This search concerns KSrHfBiO6 (F-43m): which biaxial strain in the (111) plane brings its in-plane stress to -4.071 GPa, within 0.400 GPa? Each run is a calculation with PBE in VASP. Runs may be made at -1.5, -0.75, +0.75 and +1.5 %. No other settings are possible.

The first run, at +0.75 %, gives 1.829 GPa. The value obtained is too high. Physically, more stretching needs more tensile stress. The search accordingly proceeds to -0.75 %, with a result of -1.865 GPa. From a straight line through the last two points, about -1.65 % is expected to meet the target. The nearest setting is -1.5 %, and it gives -3.810 GPa. This agrees with the target of -4.071 GPa within the tolerance. The search stops.